### Adjusting strain along [11-20] under uniaxial stress to reach a target density in InAuO2 (R-3m)

At which strain along [11-20] under uniaxial stress does InAuO2 (R-3m) have a density of 9.67 g/cm³, to within 0.01 g/cm³? Calculations with r2SCAN in VASP 6.6.1 are used to answer this. For now, the runs are limited to the settings -3, -2, -1 and 0 %.

A first run at 0 % comes out at 9.63 g/cm³. So far the result is too low. It is known that stretching a crystal usually lowers its density. Following this, the search moves to -2 % and obtains 9.72 g/cm³. The linear estimate through the last two points is about -0.9 %. At -1 %, the nearest setting available, the result is 9.68 g/cm³. This lies within the tolerance, so the search ends here.